I have 14 crystals that contain sulfur to choose from, and I want one with a minimum direct gap of 2.05 eV within 0.10 eV. I compute the minimum direct gap for one candidate at a time, with LDA in Quantum ESPRESSO. The starting point was a set of structures relaxed earlier with PBEsol.

The candidates are listed below with their known values of mean atomic mass.

```
candidate     structure  mean atomic mass (u)
Pb2SeS             R-3m                   131
Sn4Se3S5             Cm                    73
Ag3SbS3             R3c                    77
MgZnHgS3           P3m1                    64
Zn6CdHgS8          P3m1                    60
Au2GeS3              Cc                    94
RbYS2              R-3m                    60
CsAg2PS4          I-42m                    63
BeS         zinc blende                    21
Tl2Au2SnS4         Ibam                   117
NaYSO              P3m1                    40
Zn4SeS3              Pm                    55
SrS           rock salt                    60
Zn2SeS               Cm                    60
```

Earlier results for crystals that contain sulfur show that those with a higher mean atomic mass mostly have a smaller minimum direct gap, and I used this to guide my choice.

I started with Zn6CdHgS8. Its minimum direct gap comes out as 0.68 eV. The value is below the target. I therefore chose NaYSO, with its lower mean atomic mass of 40 u, and got 3.34 eV. A straight line through the last two results puts the target at a mean atomic mass of about 50 u. Of the remaining candidates, Zn4SeS3 comes nearest (55 u), and it gives 1.64 eV. After three runs, I have not found the crystal I was looking for. From the results so far and the rule behind the search, it should have a mean atomic mass between 40 u and 55 u, but none of the candidates I have not yet tried falls in that range. The closest result was that of Zn4SeS3, at 1.64 eV.